Target: a density of 10.39 g/cm³ for PtS (P4_2/mmc), within 0.02 g/cm³. Setting varied: biaxial strain in the (001) plane. Method: PET-OMAD-S in UPET. The data set covers -1.5, -0.75, 0, +0.75 and +1.5 % and no other settings.

The first run, at 0 %, gives 10.31 g/cm³.

So far the result is too low. We know that stretching a crystal usually lowers its density. This points to −0.75 %, which gives 10.39 g/cm³.

This matches the target of 10.39 g/cm³ within the tolerance. The search stops after two runs.